The aim is to find which of 10 elemental crystals has a bulk modulus of 40.80 GPa, within 8.00 GPa. The bulk modulus is calculated for one candidate at a time with PBEsol in Quantum ESPRESSO.

Values of mean nearest-neighbour distance from earlier calculations are collected for all candidates in the following table.

| candidate | structure | mean nearest-neighbour distance (Å) |
|---|---|---|
| Si | Pm-3m | 2.511 |
| Al | fcc | 2.837 |
| Zr | P6/mmm | 2.950 |
| La | P6_3/mmc | 3.632 |
| Cd | hcp | 2.961 |
| Mg | hcp | 3.166 |
| Pt | P6_3/mmc | 2.748 |
| Ti | hcp | 2.840 |
| Au | P6_3/mmc | 2.865 |
| Co | hcp | 2.440 |

Among elemental crystals, a larger mean nearest-neighbour distance has mostly come with a lower bulk modulus in earlier results. The search used this to decide which candidate to try. We start with Co, which gives a bulk modulus of 242.00 GPa. This is too high, so a crystal with a larger mean nearest-neighbour distance is next: Mg, whose mean nearest-neighbour distance is 3.166 Å. It gives 37.94 GPa. This is within the tolerance, and the search ended after two runs with this crystal.